Using vdW-DF-cx in SIESTA 5.4.2, we calculate the minimum direct gap of 14 crystals of three elements one at a time until we find one at 2.647 eV, within 0.100 eV.

Below are the values of mean nearest-neighbour distance for all candidates, as obtained in earlier calculations.

| candidate | structure | mean nearest-neighbour distance (Å) |
|---|---|---|
| LiVO3 | R-3 | 1.7994 |
| Bi4SeS5 | P2_1/m | 2.7513 |
| Al5As4P | R3m | 2.4474 |
| Al3B5N8 | Pmm2 | 1.5349 |
| AlB2N3 | Cm | 1.5632 |
| Ge2SnTe3 | Immm | 3.0074 |
| SrSn3O4 | Cm | 2.2152 |
| K2NaCl3 | I4/mmm | 2.9722 |
| GaInSe2 | P6_3mc | 2.5873 |
| AgAsBr4 | C2/m | 2.7119 |
| CaTiO3 | cubic perovskite | 2.0878 |
| GeBi2Te4 | R-3m | 3.0538 |
| MgZnO2 | P4/mmm | 2.1342 |
| MgZnSe2 | P3m1 | 2.5099 |

Within crystals of three elements, earlier results link a larger mean nearest-neighbour distance to a smaller minimum direct gap in most cases. This relation shapes the choice of candidates.

Our first calculation was for Bi4SeS5. Its minimum direct gap is 0.970 eV.

The result is below the target, which points to a crystal with a smaller mean nearest-neighbour distance. Next is CaTiO3 (2.0878 Å), giving 2.370 eV.

Drawing a straight line through the last two results, we expect the target at a mean nearest-neighbour distance of roughly 1.9565 Å. LiVO3, with 1.7994 Å, is the nearest remaining candidate and gives 2.614 eV.

This is within the tolerance, so this crystal is the one sought.